**Finding the biaxial strain in the (001) plane that gives Sr2TiRuO6 (P4/mmm) the wanted mean nearest-neighbour distance**

Which biaxial strain in the (001) plane gives Sr2TiRuO6 (P4/mmm) a mean nearest-neighbour distance of 2.132 Å, within 0.002 Å? Calculations with PET-OMat-S in UPET 0.3.1 settle this. We can run the calculations only at -3, -1.5, 0, +1.5 and +3 %.

Starting at 0 %, we obtain 2.127 Å. With the value too low, we turn to +3 %, because stretching a crystal usually moves its atoms apart. This run gives 2.138 Å.

From the last two runs, a linear estimate gives about +1.4 %. The nearest setting we can use is +1.5 %, and it gives 2.132 Å. The result falls within the tolerance, and we stop after three runs.

The following table collects the runs described above in the order in which they were carried out.

<table>
<tr><th>strain (%)</th><th>mean nearest-neighbour distance (Å)</th></tr>
<tr><td>0</td><td>2.127</td></tr>
<tr><td>3</td><td>2.138</td></tr>
<tr><td>1.5</td><td>2.132</td></tr>
</table>